# Finding the share of Bi replaced by Sb that gives YBi (rock salt) a set lattice parameter a

Target: a lattice parameter a of 6.263 Å for YBi (rock salt), within 0.006 Å. Calculations with r2SCAN in the unnamed plane-wave code search over share of Bi replaced by Sb. Available settings for runs: 0, 25, 50, 75 and 100 %, and none in between.

Run one: 25 %, with 6.292 Å.

One run cannot tell which way lowers the value. A run at 75 % gives 6.236 Å.

A linear estimate from the last two runs puts the target near 51 %. The closest setting, 50 %, yields 6.264 Å.

That meets the target of 6.263 Å within tolerance. The search stops here, after three runs.